Our task concerns TiSiO4 (F-43m). We look for the pressure at which its lattice parameter a is 7.8609 Å, within 0.0060 Å. The calculations use PBEsol and run in Quantum ESPRESSO 7.5. Only the following settings can be chosen for a run: 0, 2, 4 and 6 GPa.

First we try 0 GPa. We obtain 7.9043 Å. The current value is too high. Here the physics helps, since pressure usually shortens the lattice parameters. The next setting is therefore 2 GPa. It gives 7.8608 Å. We have hit the target within the tolerance. The search is over.